## Searching crystals of space group P3m1 for a target minimum optical phonon frequency

Among 10 crystals of space group P3m1, we seek one whose minimum optical phonon frequency is 218 cm⁻¹ within 7 cm⁻¹, calculating candidates one by one with PBEsol in VASP 6.6.1. The following table collects the volume per atom of each candidate from earlier calculations.

| candidate | volume per atom (Å³) |
|---|---|
| MgSiN2 | 10.867 |
| ScBN2 | 9.992 |
| Ga4SbAs3 | 24.132 |
| ZnHg2Se3 | 26.744 |
| Cd3HgSe4 | 28.455 |
| Ga3In3AsP5 | 23.143 |
| MgBeO2 | 9.425 |
| Ga3InSb4 | 30.048 |
| BeHg2Te3 | 30.308 |
| La2YScO6 | 13.974 |

Within crystals of space group P3m1, those with a larger volume per atom have mostly shown a lower minimum optical phonon frequency in earlier results, and the selection follows this rule. For La2YScO6, the first candidate, the result is 70 cm⁻¹. Since the result falls short of the target, the next choice is MgBeO2, whose volume per atom of 9.425 Å³ is smaller. It yields 220 cm⁻¹. This is the crystal that matches 218 cm⁻¹, found after two runs.